The question here is the strain along [001] under uniaxial stress at which the density of LaYAl2O6 (I-42m) comes to 5.81 g/cm³, within 0.01 g/cm³. It is answered by calculations with MACE-MPA-0 in MACE. Calculations can be done at -4.5, -3, -1.5 and 0 % and at no other setting.

The first value, obtained at −1.5 %, is 5.84 g/cm³. It is known that stretching a crystal usually lowers its density. With the current value too high, the search continues at 0 %, which yields 5.81 g/cm³. This agrees with 5.81 g/cm³ to within the tolerance, and the search is complete.